**A search among crystals that contain phosphorus for a prescribed minimum direct gap**

Which of 12 crystals that contain phosphorus has a minimum direct gap of 2.66 eV, within 0.20 eV? To answer this, the minimum direct gap is calculated candidate by candidate at the revPBE+D3(BJ) level using CP2K. Structural relaxation was carried out beforehand at the PBEsol level. Each candidate is listed below together with its mean atomic mass, which is known beforehand.

```
candidate   structure  mean atomic mass (u)
BPO4           P3_121                    18
Si2As3PO14         P1                    27
BPO4               P1                    18
Al4GaAs4P         R3m                    51
AlIn2P3         I-4m2                    58
GaAlP2         Pmc2_1                    40
AlGa2In2P5        R3m                    55
Al3GaInP5        Imm2                    42
B6P              R-3m                    14
Al3Sb2P         I-4m2                    59
BPO4               C2                    18
Ba8P4H2O       I4/mmm                    83
```

For crystals that contain phosphorus, earlier data suggest that the minimum direct gap is mostly smaller where the mean atomic mass is higher, which is used to direct the search. The first candidate, GaAlP2, gives a minimum direct gap of 1.72 eV. As this falls short of the target, a crystal with a lower mean atomic mass is chosen next: Si2As3PO14, with 27 u, which gives 2.62 eV. The target is reproduced within the tolerance, and this crystal is accordingly selected.